# Finding the strain along [0001] under uniaxial stress that gives CrAgS2 (R3m) the wanted transverse strain

For CrAgS2 (R3m), the strain along [0001] under uniaxial stress is varied until the transverse strain is -0.363 % within 0.070 %. Each run is a PBE calculation in GPAW. Calculations are available at -2, -1, +1 and +2 % and at no other settings.

Starting at +2 %: -0.711 %. Next run: -1 %, chosen because the value is too low and a crystal that is stretched in one direction usually shrinks across it. It gives 0.380 %.

By a straight line through the last two points, the target lies at about +1.0 %. The run at +1 %, the closest setting available, gives -0.364 %. The search ends with this run, as the result lies within the tolerance.

Table of these runs, chronological:

| strain (%) | transverse strain (%) |
|---|---|
| 2 | -0.711 |
| -1 | 0.380 |
| 1 | -0.364 |